This search looks for a band gap of 0.593 eV, within 0.100 eV, among 14 films that contain zinc. Each candidate is calculated in turn, using r2SCAN in the unnamed plane-wave code.

For each candidate, the mean nearest-neighbour distance is known from earlier calculations. The table shows these values.

| candidate | crystal structure | film | mean nearest-neighbour distance (Å) |
|---|---|---|---|
| Mg2Zn3CdO6(10-10) | P31m | 9.9 Å | 1.94 |
| ZnSnAsP(010) | Cc | 4.1 Å | 2.39 |
| ZnCdSe2(11-20) | P3m1 | 12.4 Å | 2.48 |
| ZnGaCuIr(100) | I-4m2 | 7.6 Å | 2.51 |
| MgZnSe2(11-20) | P3m1 | 10.4 Å | 2.45 |
| ZnPbO2(010) | P2_1/m | 5.5 Å | 1.92 |
| Li5Zn7In2P7(110) | – | 14 Å, In at the surface | 2.48 |
| ZnS(10-10) | P6_3mc | 7.8 Å | 2.22 |
| Zn2CdHg3Se3S3(10-10) | P31m | 6.2 Å | 2.39 |
| Zn5Te4Se(11-20) | R3m | 4.2 Å | 2.51 |
| Sr3Zn3Au11Pt4(100) | – | 11 Å, Pt at the surface | 2.73 |
| Zn2SeS(11-20) | P3m1 | 7.8 Å | 2.32 |
| Zn6As3BrCl2(10-10) | P31m | 18.5 Å | 2.37 |
| TiZnO3(10-11) | R-3 | 8.4 Å | 1.86 |

Among films that contain zinc, a larger mean nearest-neighbour distance mostly goes with a smaller band gap. Earlier results show this, and the search uses it.

The search begins with Mg2Zn3CdO6(10-10), which gives 2.051 eV. Above the target, so we move to a larger mean nearest-neighbour distance. Zn2SeS(11-20) has 2.32 Å and gives 2.910 eV. Zn2SeS(11-20) goes the wrong way. The mean nearest-neighbour distance alone does not decide the result. We continue. As the value is above the target, Sr3Zn3Au11Pt4(100) is chosen next for its larger mean nearest-neighbour distance of 2.73 Å, and it gives 0.000 eV. Below the target, so we move to a smaller mean nearest-neighbour distance. ZnGaCuIr(100) has 2.51 Å and gives 0.000 eV. The result is below the target. Next is Zn6As3BrCl2(10-10), whose mean nearest-neighbour distance is smaller, at 2.37 Å. It gives 0.662 eV. The search is complete. This is the crystal it was looking for.